# Selecting among crystals of four elements by volume per atom

Task: find which of 11 crystals of four elements has a volume per atom of 21.70 Å³, within 0.50 Å³. Volume per atom is calculated one candidate at a time with rev-vdW-DF2 in VASP 6.6.1. Each candidate's mean atomic mass is known in advance:

| candidate | mean atomic mass (u) |
|---|---|
| Zn2Cu3Ge3O8 (P4mm) | 42 |
| ZrSnSe2S2 (P3m1) | 72 |
| Mn2TeSeS2 (P2/m) | 63 |
| CuSn2SbCl8 (P4mm) | 59 |
| VSnSe2S2 (P3m1) | 65 |
| TaInPI (P3m1) | 113 |
| ScAlIn2N4 (R3m) | 45 |
| Ti2TaReS8 (P2/m) | 60 |
| YGa2B3As6 (P3m1) | 59 |
| Si2Te5SeC (P3m1) | 87 |
| NbSn4Se2S8 (P3m1) | 65 |

In earlier results for crystals of four elements, the mean atomic mass and the volume per atom mostly rise together. A candidate with a higher mean atomic mass is therefore expected to have a larger volume per atom. The search starts with TaInPI: volume per atom is 26.10 Å³. The result is above target. Next is Si2Te5SeC, with a lower mean atomic mass of 87 u, giving 24.55 Å³. To bring the value down, ZrSnSe2S2 (mean atomic mass 72 u, so lower) is tried: 24.23 Å³. The value is too high. Ti2TaReS8, whose mean atomic mass is lower at 60 u, gives 18.87 Å³. The result is below target. Next is VSnSe2S2, with a higher mean atomic mass of 65 u, giving 21.79 Å³. That meets the target within the tolerance. This crystal is the one sought, and the search ends here.